Which pressure gives CrNiO3 (R3c) the wanted mean nearest-neighbour distance

We search for the pressure that brings the mean nearest-neighbour distance of CrNiO3 (R3c) to 1.8950 Å, with a tolerance of 0.0010 Å. Each run uses PBEsol in VASP 6.6.1. Only the settings 0, 3, 6, 9 and 12 GPa are available for runs.

The first run, at 0 GPa, gives 1.9024 Å. It is known that pressure usually brings the atoms closer together. The value so far is too high, so the next run uses 6 GPa, with a result of 1.8871 Å. From the last two runs, a linear estimate gives roughly 2.9 GPa. The nearest setting is 3 GPa, with a result of 1.8949 Å. The deviation from the target of 1.8950 Å is within the tolerance, so no further runs are needed.

The following table summarizes every run in the order in which it was performed.

| pressure (GPa) | mean nearest-neighbour distance (Å) |
|---|---|
| 0 | 1.9024 |
| 6 | 1.8871 |
| 3 | 1.8949 |